Worked exercise: from a list of 11 crystals of space group Pnma, identify one with a linear thermal expansion coefficient at 300 K of 15.51 ×10⁻⁶/K, give or take 0.30 ×10⁻⁶/K. The calculations use PET-OMAD-S in UPET and are done one by one. The table below gives the bulk modulus of each candidate, taken from earlier calculations.

\begin{tabular}{lr}
\hline
candidate & bulk modulus (GPa) \\
\hline
PdSi & 158.3 \\
ZrNiSi & 160.3 \\
TiSi & 145.0 \\
ZrSi & 133.2 \\
Sr2Si & 29.1 \\
ZrPdSi & 155.8 \\
ZrPtSi & 178.1 \\
HfNiSi & 170.4 \\
HfWSi & 192.7 \\
NiB & 270.8 \\
TlAgTe & 42.8 \\
\hline
\end{tabular}

Previous results for crystals of space group Pnma suggest that a higher bulk modulus generally accompanies a smaller linear thermal expansion coefficient at 300 K. The choice of candidate is guided by this.

1. We begin with ZrPtSi, and its linear thermal expansion coefficient at 300 K is found to be 8.62 ×10⁻⁶/K.
2. The result is below the target. The next candidate should have a lower bulk modulus, and Sr2Si, at 29.1 GPa, gives 16.13 ×10⁻⁶/K.
3. A straight line through the last two results puts the target at a bulk modulus of about 41.4 GPa. Of the candidates left, TlAgTe (42.8 GPa) comes nearest, and it gives 15.66 ×10⁻⁶/K.

This is the crystal that meets the target of 15.51 ×10⁻⁶/K, and we stop after three runs.